We search 10 crystals that contain magnesium for a cohesive energy of 5.11 eV/atom, allowing a tolerance of 0.08 eV/atom. Each candidate is treated individually with VASP at the r2SCAN level. Earlier calculations provide the volume per atom for every candidate, as summarised in the following table.

```
candidate	structure	volume per atom (Å³)
MgC2	P4_2/mnm	12.7
MgO	wurtzite	11.7
MgSe	wurtzite	26.2
MgTe	NiAs type	26.3
MgS	NiAs type	17.6
MgCdSeS	Pmm2	25.7
Mg2PN3	Cmc2_1	10.7
MgSe	zinc blende	26.2
Ca2MgO3	P-3m1	12.3
MgSe	NiAs type	20.5
```

The choice of the next candidate is informed by earlier results for crystals that contain magnesium, in which the cohesive energy tends to be lower where the volume per atom is larger.

The initial candidate, MgSe (zinc blende), returns a cohesive energy of 3.60 eV/atom. The result being too low, the search proceeds to MgS, whose volume per atom of 17.6 Å³ is smaller. It returns 3.99 eV/atom. With the result too low, MgO is selected for its smaller volume per atom (11.7 Å³). Its calculated value is 5.13 eV/atom. With this result, the desired crystal has been found after three runs in total.